The search varies the biaxial strain in the (0001) plane until the minimum direct gap of GaAlAs2 (P3m1) matches 0.842 eV within 0.020 eV, using PBEsol in FLEUR MaX-R8.1. Only the settings -2, -1, 0, +1 and +2 % are available for this search.

At +1 %, the first calculation gives 0.557 eV. The value is too low, and a single run gives no direction, so the next run uses +2 %. It yields 0.442 eV.

The direction was wrong. The next run, at -1 % on the opposite side, gives 0.759 eV. The last two runs, joined by a straight line, point to about -1.8 %. The search takes -2 %, the nearest available, and obtains 0.830 eV. With this result inside the tolerance, the search concludes after four runs.